Which of 14 crystals of three elements reaches a maximum zone-centre phonon frequency without LO shift of 247.0 cm⁻¹ within 30.0 cm⁻¹? We answer this by calculating each candidate in turn with r2SCAN+D3(BJ) in the unnamed plane-wave code.

The table below lists the volume per atom of every candidate from earlier calculations.

```
candidate     structure  volume per atom (Å³)
BiTeBr             Pnma                33.696
Bi2Sb2S3           R-3m                27.627
Cu2GeCl6            R-3                21.080
AlAgS2             P3m1                18.016
SiGeO4           I4_1/a                10.945
HfSiO4         I4_1/amd                10.712
Sc2ReO5            P4/n                10.913
ScNbO4             P2/c                11.534
ZrSnTe4           P-3m1                31.890
CeSeO      half-Heusler                20.516
LaScO3            P-6m2                18.508
AlAgO2         P6_3/mmc                10.879
CdTiO3              R3c                11.165
Ga3AsP2            P3m1                20.765
```

The choice follows a trend in earlier results for crystals of three elements: a larger volume per atom usually comes with a lower maximum zone-centre phonon frequency without LO shift.

The search starts with CdTiO3 and yields 800.5 cm⁻¹.

Too high. The next candidate, Bi2Sb2S3, has a larger volume per atom (27.627 Å³) and yields 250.8 cm⁻¹.

With this result the search finds its crystal and stops after two runs.